**The biaxial strain in the (11-20) plane at which Si3Ge (P-6m2) reaches a chosen maximum zone-centre phonon frequency without LO shift**

For Si3Ge (P-6m2), the maximum zone-centre phonon frequency without LO shift is to be brought to 517.4 cm⁻¹, within 0.9 cm⁻¹, by choosing the biaxial strain in the (11-20) plane. Calculations with Tersoff in LAMMPS at different settings settle the question. Here the available settings are -0.75, 0, +0.75 and +1.5 %, and results exist for no others.

A first calculation at 0 % yields 521.3 cm⁻¹. The value is above the target, but one run alone does not show the direction, so we try −0.75 % next and obtain 529.9 cm⁻¹. Since the last step made things worse, we move to +1.5 % on the opposite side instead. The result is 512.4 cm⁻¹. A straight line through the last two runs reaches the target at about +0.86 %. The nearest available setting is +0.75 %, which gives 516.9 cm⁻¹. With this result inside the tolerance, the search is finished.